**Screening crystals of space group P4mm for a set value of mean nearest-neighbour distance**

The goal is a crystal with a mean nearest-neighbour distance of 2.332 Å, within 0.030 Å, from among 11 crystals of space group P4mm. Each candidate is computed separately using PBEsol in CP2K.

The candidates and their known mean atomic masses are listed here.

```
candidate	mean atomic mass (u)
ZrGeO3	42
TaCo3Ru3Mo	95
TiTaW2	149
TiTaNbCo9	71
TiTaMo2	105
CoNi3Pt2Si6	66
TiTaCo3Ru3	89
Ti2GePbO6	47
NbSnPb2O6	72
Sr2Pd4SbAs2P	90
Pd3IrSi4	78
```

The choice is guided by earlier results for crystals of space group P4mm. In these, a higher mean atomic mass mostly accompanies a larger mean nearest-neighbour distance.

The search starts with TiTaNbCo9, which gives 2.508 Å.

Since the value is too high, the search moves to a lower mean atomic mass. Ti2GePbO6, with 47 u, gives 1.954 Å.

By a linear estimate from the last two results, the target corresponds to a mean atomic mass near 63 u. CoNi3Pt2Si6, with 66 u, is the closest remaining candidate and gives 2.331 Å.

This crystal fulfils the condition. The search ends after three runs.